The question here is which of 13 calcium-doped crystals has a change in volume per atom of 1.54 %, within 0.20 %, with the change in volume per atom calculated for one candidate at a time at the PET-OMat-S level in UPET. The distance to the site's neighbours of each candidate is known from earlier calculations and is listed in the following table.

```
candidate	crystal structure	defect	mean distance to neighbours (Å)
ScNbO4	P2/c	Ca-doped, cell of 24 atoms	2.32
BaY2O4	spinel	Ca-doped, cell of 56 atoms	2.34
BaMg2	P6_3/mmc	Ca-doped, cell of 36 atoms	3.84
NaInF4	R-3m	Ca-doped, cell of 24 atoms	2.35
Sc5GaN6	P4/mmm	Ca-doped, cell of 48 atoms	2.36
NaLaTi2O6	I-42m	Ca-doped, cell of 40 atoms	2.72
LaMg3	Fm-3m	Ca-doped, cell of 32 atoms	3.19
YHSe	P-6m2	Ca-doped, +0.5% biaxial strain in the (0001) plane, cell of 24 atoms	2.32
Na2PS3	C2/m	Ca-doped, cell of 36 atoms	2.90
YScN2	P3m1	Ca-doped, cell of 36 atoms	2.45
YNbO4	P2/c	Ca-doped, cell of 24 atoms	2.46
GaN	wurtzite	Ca-doped, cell of 36 atoms	2.25
ZrN	rock salt	Ca-doped, cell of 54 atoms	2.37
```

Among calcium-doped crystals, earlier results indicate that a larger distance to the site's neighbours mostly goes together with a smaller change in volume per atom, which served as a guide in selecting the next candidate.

The first candidate is Ca-doped BaMg2, whose change in volume per atom comes out as -1.42 %. As the result falls short of the target, the search turns to a crystal with a smaller distance to the site's neighbours, namely Ca-doped Na2PS3 (2.90 Å), and obtains -0.93 %. Because the last value is too low, Ca-doped GaN is chosen next for its smaller distance to the site's neighbours of 2.25 Å, yielding 2.79 %. A straight line through the last two results puts the target at a distance to the site's neighbours of about 2.47 Å. Of the remaining candidates, Ca-doped YNbO4 comes nearest with 2.46 Å, and it gives 1.45 %. This value matches the target of 1.54 % within the tolerance, so this crystal is the one sought.